# Search over the strain along [0001] under uniaxial stress for a specified density in Si7GeC8 (P3m1)

The aim here is to find the strain along [0001] under uniaxial stress at which Si7GeC8 (P3m1) has a density of 3.61 g/cm³, within 0.01 g/cm³, using r2SCAN calculations in VASP 6.6.1. Calculations can be carried out only at -1, 0, +1 and +2 %, so any answer is restricted to these settings.

At -1 %, the initial run yields 3.63 g/cm³. Because stretching a crystal usually lowers its density and the current value is too high, the workflow selects +1 % as the next setting. It returns 3.57 g/cm³. A linear estimate from the last two results puts the target at roughly -0.3 %, so the next run is at 0 %. It gives 3.60 g/cm³. The result is close enough to 3.61 g/cm³, and the search stops here after three runs.